Which of 13 crystals of three elements has a bulk modulus of 45.17 GPa, within 4.00 GPa? To answer this, the bulk modulus was calculated one candidate at a time using MACE-MPA-0+D3(BJ) in MACE. The table below gives the volume per atom for each candidate, taken from earlier calculations.

```
candidate  structure  volume per atom (Å³)
GaInAs2        P-4m2                 25.85
Ba3SrO8         Immm                 16.50
SnSiO4         P-3m1                 22.09
ZrSiO4         F-43m                 23.98
MgGeN2          P3m1                 12.18
SiSn4Se10      P-3m1                 24.80
CuAgCl2       P4/mmm                 18.89
Cd4HgS5           Cm                 25.48
GeSnO3           R32                 12.57
ScAl3O6           Cm                 10.12
BiAsTe2         P3m1                 29.74
P2Te2Se         R-3m                 23.22
GaInSb2          R3m                 31.72
```

Earlier results for crystals of three elements show that those with a larger volume per atom mostly have a lower bulk modulus, and this trend was used to guide the choice of candidates.

Starting with Ba3SrO8, the bulk modulus comes out as 85.98 GPa. The value is above the target, so the search moves to a candidate with a larger volume per atom. This is SnSiO4, whose volume per atom is 22.09 Å³, and it gives 92.33 GPa. Against the rule of thumb, SnSiO4 moved the result further from the target, which shows that the volume per atom alone does not decide the outcome, and the search goes on. Since the result is too high, I chose a crystal with a larger volume per atom next, namely BiAsTe2 (29.74 Å³), and it gives 46.52 GPa. This value is sufficiently close to the target, so this crystal is the one the search was aiming for.